# Selection from crystals of two elements by minimum direct gap

Calculations with TPSS in VASP are performed on one candidate at a time to find which of 13 crystals of two elements has a minimum direct gap of 0.43 eV, within 0.06 eV. Prior to these calculations, the structures were relaxed with PBE+D3(BJ). The following table gives the mean atomic mass of every candidate, which is known in advance.

```
candidate  structure  mean atomic mass (u)
HfS2       CdI2 type                  80.9
SnS2          P6_3mc                  60.9
Bi2Te3          R-3m                 160.2
HfSe2      CdI2 type                 112.1
SnS2       CdI2 type                  60.9
InTe        P6_3/mmc                 121.2
MoSe2            R3m                  84.6
WS2              R3m                  82.7
Sb2Te3          Pnma                 125.3
AlCl3           C2/m                  33.3
MoSe2       P6_3/mmc                  84.6
ZrS2       CdI2 type                  51.8
WSe2        P6_3/mmc                 113.9
```

The choice of candidates was guided by earlier results for crystals of two elements, according to which those with a higher mean atomic mass mostly show a smaller minimum direct gap.

A value of 1.53 eV is found for the first candidate, SnS2 (P6_3mc). The result lies above the target. Accordingly, MoSe2 (P6_3/mmc), whose mean atomic mass of 84.6 u is higher, is calculated next and gives 1.47 eV. The value is too high, and HfSe2, having a higher mean atomic mass of 112.1 u, is therefore examined. It gives 1.45 eV. To lower the result, a crystal with a higher mean atomic mass is selected: Sb2Te3 (125.3 u). Its calculation yields 0.47 eV. The target of 0.43 eV is reached within the tolerance, and the search was completed after four runs with this crystal.